## A crystal with a set ionisation energy, sought among films with (11-20) faces that contain selenium

Which of 17 films with (11-20) faces that contain selenium has an ionisation energy of 4.36 eV, within 0.07 eV? Candidates are calculated one after another with PBEsol, run in VASP 6.6.1.

Earlier calculations give the following values of mean nearest-neighbour distance for the candidates.

| candidate | crystal structure | film | mean nearest-neighbour distance (Å) |
|---|---|---|---|
| MgZn2SeS2(11-20) | P3m1 | 3.9 Å | 2.2784 |
| ZnCdSeS(11-20) | P3m1 | 4.0 Å | 2.3309 |
| MgCdSeS(11-20) | – | 8 Å, Se at the surface | 2.4606 |
| Sn2TeSe(11-20) | R-3m | 8.6 Å | 2.8217 |
| MgHgTeSe(11-20) | P3m1 | 8.9 Å | 2.6139 |
| Pb5TeSe2S2(11-20) | R-3m | 8.6 Å | 2.8111 |
| CrAgTeSe(11-20) | R3m | 6.5 Å | 2.4401 |
| RbGdSe2(11-20) | R-3m | 8.4 Å | 2.9178 |
| CdPbSeS(11-20) | R3m | 6.0 Å | 2.5443 |
| ZnAlAsSe(11-20) | R3m | 4.0 Å | 2.3886 |
| InCuSe2(11-20) | R3m | 6.1 Å | 2.4128 |
| Ge4SnTe4Se(11-20) | R3m | 8.4 Å | 2.7408 |
| YInTeSe(11-20) | R3m | 6.3 Å | 2.8345 |
| MgCdSe2(11-20) | P3m1 | 8.5 Å | 2.5477 |
| GeSb2Se4(11-20) | R-3m | 3.9 Å | 2.5100 |
| GeSn2Te2Se(11-20) | P3m1 | 6.4 Å | 2.7151 |
| GeSnTeSe(11-20) | R3m | 4.2 Å | 2.6596 |

Previous results for films with (11-20) faces that contain selenium indicate that a larger mean nearest-neighbour distance mostly comes with a lower ionisation energy. Candidates were chosen with this in mind.

First candidate: Ge4SnTe4Se(11-20). Result: 4.64 eV.

Too high. Next comes Sn2TeSe(11-20), whose mean nearest-neighbour distance is larger (2.8217 Å). Result: 4.55 eV.

Above target, so the next candidate has a larger mean nearest-neighbour distance: RbGdSe2(11-20) at 2.9178 Å, giving 4.40 eV.

This crystal meets the target. The search was completed in three runs.